At which share of Se replaced by S does the mean nearest-neighbour distance of Ga2TeSe (single layer) reach 2.541 Å, to within 0.002 Å? Calculations with PBE in GPAW answer this. The available settings are 0, 33.3, 66.7 and 100 %, and no others.

The search begins at 66.7 %, which gives 2.512 Å. Too low. The direction is not yet known, so a second run is made at 0 %. It gives 2.540 Å. That meets the target: at 0 % the value is 2.540 Å, against 2.541 Å, after two runs.